We had 13 crystals of four elements and wanted one with an effective electron mass of 0.188 mₑ, give or take 0.030 mₑ. Each candidate took its own AM05 calculation in Quantum ESPRESSO, one after the other. All the crystal structures had been relaxed beforehand with PBE, and those were the structures the calculations used. Earlier calculations had already given us the band gap of all the candidates. They are listed here.

```
candidate           band gap (eV)
Y2AlInN4 (I-4m2)            1.534
Y2ScInN4 (I-4m2)            0.774
LaLu2SbO6 (R32)             1.046
Y2GaInN4 (I-4m2)            1.338
ScGaIn2O6 (R3)              2.156
Li2BiAsO6 (R3)              1.563
Sc2AlBiO6 (R32)             1.669
La2YAlO6 (P4/mmm)           1.786
Li2NbBiO6 (R-3)             1.212
Sr2ZrHfO6 (Amm2)            3.524
Mg2TiGeO6 (R3)              3.167
SrCaSn2O6 (P4/mmm)          1.013
AlIn2AsP2 (P3m1)            0.749
```

We relied on a trend from earlier results for crystals of four elements: a larger band gap mostly came with a larger effective electron mass.

1. We picked La2YAlO6 to start with, and it came out at 0.607 mₑ.
2. The value was too high. Next came AlIn2AsP2, a crystal with a smaller band gap (0.749 eV), and it gave 0.060 mₑ.
3. We drew a straight line through the last two points, which hit the target at a band gap of about 0.992 eV. The closest remaining candidate was SrCaSn2O6 (1.013 eV), and it came out at 0.181 mₑ.

That result met the target, and we were done after three runs.